The task is to find the share of Zn replaced by Mg at which Zn5HgSe2S4 (Cm) has a band gap of 1.54 eV, within 0.03 eV, using r2SCAN calculations in the unnamed plane-wave code. The search is confined to 0, 20, 60, 80 and 100 %, as these are the only settings at which runs can be made.

To begin with, a calculation at 80 % yields 2.02 eV. With the value too high and no direction yet known, the next calculation goes to 60 %. It returns 1.79 eV. Going by a straight line through the last two runs, the target should be near 38 %. The nearest setting, 20 %, produces 1.54 eV. Close enough: the search is complete.